## Finding the right biaxial strain in the (0001) plane for the mean nearest-neighbour distance of Li2IrReO6 (R3)

The goal is to find the biaxial strain in the (0001) plane at which the mean nearest-neighbour distance of Li2IrReO6 (R3) comes to 1.9185 Å, give or take 0.0008 Å. The tool for this is PBEsol, run in VASP. The calculations could be run only at -2, -1, 0, +1 and +2 %.

A first run at +2 % returns 1.9291 Å. The value stands too high at this point. Because stretching a crystal usually moves its atoms apart, the right move is clear. The search goes to 0 %. There it finds 1.9205 Å. The change went the right way without arriving. So the next run moves on to −1 %. It returns 1.9163 Å. No setting hits the target. The results for −1 % and 0 %, two neighbouring settings, bracket 1.9185 Å. Both miss by more than the tolerance. The nearest is 0 %, which gives 1.9205 Å. Drawing a straight line between the two results puts the target at roughly −0.5 %.